We want the biaxial strain in the (001) plane at which Ge4Te3Se (Pmc2_1) has a band gap of 0.661 eV, within 0.030 eV. The calculations for this are done with G0W0@r2SCAN in VASP. Before these calculations, the crystal structures had been relaxed with a different method, r2SCAN+rVV10. We can only run the calculations at the following settings: -1.5, 0, +1.5 and +3 %. Values in between are not available.

We start at 0 % and get 0.493 eV. We are below the target, and one run is not enough to know the direction. So the next run is at +1.5 %, and it gives 0.675 eV. This falls within the tolerance, so the search is finished. For exactly 0.661 eV, interpolation between the runs gives a setting of about +1.38 %.